In this example we wanted to know at which biaxial strain in the (001) plane the density of VRuO4 (Cmmm) reached 5.779 g/cm³, within 0.009 g/cm³. We answered this with PBE calculations in VASP. We restricted ourselves to -1, 0, +1 and +2 %, because no calculations could be carried out at any other setting.

At 0 %, the first calculation gave 5.837 g/cm³. We were too high at this stage. Since stretching a crystal usually lowers its density, we moved to +1 %, on the side that should correct this. That run gave 5.776 g/cm³. That result fell within the tolerance of the target, and we ended the search after two runs.